Runs at different values of the thickness of a film with (100) faces were performed with PBE+D3(BJ) in CP2K 2026.2 in order to bring the ionisation energy of ZnGeN2 (Pna2_1) to 5.66 eV, within 0.01 eV. Structural relaxation was carried out with PBE before the calculations reported here. Runs are possible at 5.5, 8.3, 11 and 13.8 Å only, and no other settings were considered.

Starting at 13.8 Å, the calculation yields 5.49 eV. Since the value at the extreme setting used first was too low, the search was continued on the only remaining side, with 8.3 Å. A value of 5.55 eV was obtained. Since the last step was in the right direction but insufficient, the setting is moved on to 5.5 Å, giving 5.66 eV. The target value, 5.66 eV, is thus reached within the tolerance, and the search was stopped.

All runs described above are listed in the following table in the order in which they were performed.

```
thickness (Å),ionisation energy (eV)
13.8,5.49
8.3,5.55
5.5,5.66
```